# A search over the biaxial strain in the (010) plane for a target in-plane stress of WMo2Si6 (C222)

The target is an in-plane stress of -7.9 GPa for WMo2Si6 (C222), with a tolerance of 0.8 GPa. The setting to be varied is the biaxial strain in the (010) plane. All runs use PBEsol in GPAW 26.7.0. Only the settings -1.5, -0.75, +0.75 and +1.5 % can be computed. Values between them are not available.

The first run, at -0.75 %, gives -4.0 GPa. The current value is too high. We recall that more stretching needs more tensile stress. This points to -1.5 % as the next setting, and the calculation gives -8.3 GPa. That value falls within the tolerance, and the search stops here.